Which of the crystals of three elements has the wanted density

Here is how I searched 8 crystals of three elements for a density of 3.45 g/cm³, within 0.20 g/cm³. The runs used PBE+D3(BJ) in the unnamed plane-wave code, one candidate at a time.

For guidance I used the mean atomic mass, which is known for all of them:

| candidate | structure | mean atomic mass (u) |
|---|---|---|
| TaAsBr | R3m | 112 |
| Ge3SeS5 | P3m1 | 51 |
| ScVCl8 | P2 | 38 |
| NaHO | P4/nmm | 13 |
| ScVI6 | P-31m | 107 |
| TaGaF5 | Immm | 49 |
| CdSiN2 | P-6m2 | 42 |
| Pt2SnSe6 | R-3 | 109 |

I chose by mean atomic mass. In earlier results for crystals of three elements, crystals with a higher mean atomic mass mostly have a higher density.

The first candidate was CdSiN2. Its density came out at 4.90 g/cm³. Too high. Next was NaHO, with a lower mean atomic mass of 13 u. The result was 2.14 g/cm³. A straight line through the two latest results hits the target at a mean atomic mass of about 27 u. The best match left is ScVCl8, at 38 u, and it gave 2.53 g/cm³. I stopped the search after three runs. We were aiming at 3.45 g/cm³, and the crystal did not turn up. From the results and the search rule, its mean atomic mass should be between 38 u and 42 u. There is no untried candidate in that range. The nearest result was for ScVCl8, at 2.53 g/cm³.